We sought the biaxial strain in the (0001) plane at which the band gap of GaAlAs2 (P3m1) reaches 0.60 eV, within 0.03 eV. The band gap was calculated with PBE in VASP 6.6.1. Only 0, +1.2, +2.4 and +3.6 % are available as settings for the runs.

The first run, at 0 %, gives 0.76 eV. Since the first run used an extreme setting and came out too high, the search could only continue in one direction. +1.2 % was next and gave 0.66 eV. The linear estimate is +1.9 %. The nearest setting we can use is +2.4 %. It gives 0.52 eV. No setting met the tolerance. The target of 0.60 eV lies between the results for +1.2 % and +2.4 %, which are neighbouring settings, but neither result is close enough. The closest is +1.2 %, with 0.66 eV. A straight line between the two results reaches the target at about +1.7 %.